Problem: which of 13 crystals that contain niobium has a formation energy of -1.8217 eV/atom, within 0.1000 eV/atom? The formation energy is calculated with PBEsol in VASP 6.6.1, one candidate at a time. The candidates, with their known mean atomic mass:

\begin{tabular}{lrr}
\hline
candidate & structure & mean atomic mass (u) \\
\hline
Hf3Nb2Cr3N8 & Pm & 61.8 \\
KBaNbSnO6 & F-43m & 48.4 \\
Ta2Nb3N5 & P-6m2 & 71.1 \\
Ta3Nb2Si2C3 & Imm2 & 82.1 \\
Ta3Nb3CN2 & P3 & 95.7 \\
Ta3Nb3Pb2 & R32 & 154.5 \\
LuYTaNbO8 & P2 & 55.5 \\
ZrHf2NbN4 & Cmmm & 74.6 \\
NbPb2BiO6 & Pmm2 & 81.2 \\
Ti2Ta2NbRu5 & P4/mmm & 105.6 \\
TaNbC2 & Fd-3m & 74.5 \\
Hf2Nb3C2N3 & C2/m & 70.2 \\
Ba3SrNb2O9 & P6\_3/mmc & 55.3 \\
\hline
\end{tabular}

Earlier results for crystals that contain niobium show that those with a higher mean atomic mass mostly have a higher formation energy. This guides the choice of the next candidate.

The first candidate is NbPb2BiO6. Its formation energy comes out at -1.7068 eV/atom. To lower the result, ZrHf2NbN4 is taken next, with a lower mean atomic mass of 74.6 u. It gives -1.7934 eV/atom. The tolerance is met, and the search ends with this crystal.